Target: an in-plane stress of 7.86 GPa for NiPtRu2 (P4mm), within 1.00 GPa, reached by adjusting the biaxial strain in the (001) plane. Method: PBE, in GPAW. Within this protocol, a run can be made at each of -2.4, -1.2, +1.2 and +2.4 %, and at no setting outside this list.

A first calculation at -2.4 % returns -11.36 GPa. Because more stretching needs more tensile stress, a result that is too low tells us which side to search next. The protocol takes +1.2 % and obtains 4.28 GPa. From the last two results a linear estimate of +2.0 % follows. The nearest available setting to this is +2.4 %, which gives 8.04 GPa. That is within the tolerance, and no further run is needed.

For reference, every run from the steps above is collected here in the order it was made.

| strain (%) | in-plane stress (GPa) |
|---|---|
| -2.4 | -11.36 |
| 1.2 | 4.28 |
| 2.4 | 8.04 |